Which of 9 crystals of space group I4mm has a minimum direct gap of 3.62 eV, within 0.10 eV? The minimum direct gap is calculated with revTPSS in VASP, one candidate at a time. All calculations use structures relaxed earlier with r2SCAN.

The mean atomic mass of each candidate is already known:

| candidate | mean atomic mass (u) |
|---|---|
| Sr3ZrHfO7 | 53.7 |
| Sr3HfGeO7 | 52.2 |
| HfWO5 | 63.2 |
| Sr3HfSnO7 | 56.0 |
| YScInN3 | 48.5 |
| Sc4GaIn2N7 | 41.2 |
| Sr3HfTiO7 | 50.1 |
| HfMoO5 | 50.6 |
| WGeO5 | 48.1 |

For crystals of space group I4mm, earlier results link a higher mean atomic mass mostly to a larger minimum direct gap. The search uses this to choose candidates.

The first candidate is Sr3HfGeO7, with a minimum direct gap of 3.37 eV.

The result is too low, so Sr3ZrHfO7 follows, with a higher mean atomic mass of 53.7 u. It yields 3.63 eV.

The value falls inside the tolerance, so the search stops with this crystal.